Calculations with HSE06 in VASP 6.6.1 are used to find the biaxial strain in its plane at which the ionisation energy of ZrSnSe4 (single layer) comes to 6.254 eV, to within 0.010 eV. Prior to these calculations, the structures had been relaxed with r2SCAN. Calculations are available only at -1.5, -0.75, 0, +0.75 and +1.5 %.

At 0 %, the starting point, the calculation gives 6.412 eV. This is above the target. As a single run does not show which direction to take, a second run is made at −0.75 %. It gives 6.338 eV.

A straight line through the last two runs reaches the target at about −1.60 %. The nearest available setting lies at −1.5 %, where the result is 6.256 eV. This is within the tolerance of the target, and the search ends here.